We're looking among 8 crystals of space group P6_3/mcm for one with a density of 3.63 g/cm³, give or take 0.10 g/cm³. Each candidate is calculated with PBE+D3(BJ) in CP2K, one after the other.

The mean atomic mass of every candidate is known in advance, so here it is.

```
candidate  mean atomic mass (u)
Ba3C                      106.0
La5Sb3                    132.5
La5Ge3                    114.1
La5Sn3                    131.3
Ba3Ge                     121.2
Ba3Si                     110.0
La5Pb3                    164.5
Ba3B                      105.7
```

Among crystals of space group P6_3/mcm, a higher mean atomic mass has mostly gone with a higher density in earlier results, so we can use the mean atomic mass as a guide.

For the first run we take La5Pb3 and get 7.92 g/cm³. Too high. We go to a lower mean atomic mass and take La5Ge3, whose mean atomic mass is 114.1 u. That gives 6.30 g/cm³. We're over the target, so the next candidate should have a lower mean atomic mass. Ba3B has 105.7 u, and it comes out at 3.66 g/cm³. This is close enough to the target of 3.63 g/cm³, so the search can stop with this crystal.